A target ionisation energy sought within films that contain aluminium

This entry records the search for a crystal, among 14 films that contain aluminium, with an ionisation energy of 5.22 eV, within 0.05 eV. The ionisation energy is calculated with PBEsol in VASP, one candidate at a time.

The table below shows the band gap of each candidate, as obtained in earlier calculations.

```
candidate	crystal structure	film	band gap (eV)
YScAl2N4(11-20)	R-3m	4.7 Å	0.4
AlGa2AsP2(010)	Imm2	5.9 Å	0.2
Al2Ga2InAs5(11-20)	R3m	4.1 Å	1.7
AlAs(110)	zinc blende	10.1 Å	0.7
AlN(110)	zinc blende	4.6 Å	1.6
Al3In2B5N10(11-20)	–	7 Å, In at the surface	0.7
AlIn4Sb3As2(010)	Cm	6.7 Å	0.2
Zn7Al7Sb2P5S7(11-20)	–	13 Å, Sb at the surface	1.5
GaAlAs2(11-20)	R3m	18.0 Å	0.8
Al4SbAs3(010)	Cm	8.2 Å	0.9
AlIn4As3P2(100)	I-4m2	8.4 Å	1.1
AlBAs2(11-20)	R3m	5.5 Å	0.4
AlIn4As5(100)	I-4m2	6.4 Å	0.2
Al5As4P(100)	I-4m2	8.0 Å	1.1
```

Earlier results for films that contain aluminium show that those with a larger band gap mostly have a higher ionisation energy. This trend guides the choice of the next candidate.

For the first candidate, YScAl2N4(11-20), the calculation yields 3.51 eV.

This lies below the target. With its larger band gap of 1.7 eV, Al2Ga2InAs5(11-20) is calculated next and gives 5.37 eV.

Linear estimation from the two latest results points to a band gap near 1.6 eV. The remaining candidate closest to this is AlN(110) (1.6 eV), for which the result is 5.22 eV.

The result is within the tolerance, and the search ends with this crystal.